The aim is to find the thickness of a film with (110) faces that brings the surface energy of ZrN (rock salt) to 2.604 J/m², with a tolerance of 0.006 J/m². Runs were done with PBE in VASP. Calculations can be carried out at 4.9, 6.5, 8.1 and 9.8 Å only.

The initial run was done at 9.8 Å and yields 2.502 J/m².

8.1 Å was taken next, giving 2.607 J/m². This follows because the first run, made at an extreme setting, was too low, so only settings on one side were left.

With this, the tolerance is satisfied and the search was stopped.